### Searching crystals that contain indium for a given elastic constant C44

Which of 16 crystals that contain indium has an elastic constant C44 of 27.7 GPa, within 3.0 GPa? This is answered by calculating the elastic constant C44 of one candidate at a time, with PET-OMat-S in UPET 0.3.1.

For each candidate, the volume per atom is already known from previous calculations. These values are listed below.

\begin{tabular}{lr}
\hline
candidate & volume per atom (Å³) \\
\hline
AlIn2N3 (I-4m2) & 14.05 \\
V3In2N (P4\_132) & 14.17 \\
ScCrInC (P-6m2) & 15.35 \\
AlInS3 (P6\_3/mmc) & 21.09 \\
LaInAs (I4\_1md) & 28.51 \\
VIn3O6 (R3) & 12.61 \\
Na6InAuS4 (R-3) & 25.69 \\
Al2InSbAs2 (P3m1) & 27.64 \\
InAg2Au (Heusler) & 18.88 \\
InCuSnBi (P3m1) & 25.97 \\
InSb (wurtzite) & 36.52 \\
AlGa2In3Sb6 (P3m1) & 33.31 \\
Al3Ga2InSb6 (P3m1) & 31.20 \\
In2Ni3Cu (P-6m2) & 14.32 \\
In2Au2Bi (P3m1) & 25.83 \\
In4AuPd (P4/mmm) & 23.59 \\
\hline
\end{tabular}

Among crystals that contain indium, earlier results suggest that the elastic constant C44 mostly falls as the volume per atom rises. The search uses this to choose the next candidate. The first candidate is ScCrInC, and its elastic constant C44 comes out as 53.8 GPa. Too high, so the next choice is In4AuPd, whose volume per atom is larger (23.59 Å³). The result is 28.3 GPa. This is the crystal that was looked for, found after two runs.